**A crystal among point defects in crystals that contain silicon with the target maximum gap near the Fermi level**

Here is how I searched 10 point defects in crystals that contain silicon for a maximum gap near the Fermi level of 2.098 eV, to within 0.080 eV. Each candidate was calculated separately with PBEsol in GPAW. I already had the distance to the site's neighbours of every candidate from previous calculations, listed below.

```
candidate,crystal structure,defect,mean distance to neighbours (Å)
Si7Ge,I-42m,"Sb-doped, cell of 32 atoms",2.5652
Si2Ge,P-3m1,"Sb-doped, cell of 24 atoms",2.5880
Si3N4,Fd-3m,3.12% C,1.8946
SiS2,P2_1/c,"Bi-doped, cell of 36 atoms",2.6167
Si,diamond,"Sb-doped, cell of 54 atoms",2.5545
SiO2,rutile,"12.5% N, +1% biaxial strain in the (001) plane",1.8168
Si3Ge,Pmma,25% P,2.3278
Si3Ge5,Cm,"Sb-doped, cell of 32 atoms",2.6354
SiGeSn2O8,Immm,12.5% Bi,2.1526
SiGe5C6,P31m,"B-doped, cell of 36 atoms",2.0015
```

Earlier results for point defects in crystals that contain silicon show that those with a larger distance to the site's neighbours mostly have a smaller maximum gap near the Fermi level, so I used that to guide my choice.

1. I started with Si3Ge with 25% P, whose maximum gap near the Fermi level came out at 0.374 eV.
2. That was too low. I tried Si3N4 with 3.12% C next, with a distance to the site's neighbours of 1.8946 Å, which is smaller, and found 2.447 eV.
3. Following a straight line through the last two results, the target lies at a distance to the site's neighbours of about 1.9675 Å. The nearest crystal left is B-doped SiGe5C6 (2.0015 Å), and its result was 2.059 eV.

That makes this the crystal I was after, matching 2.098 eV closely enough.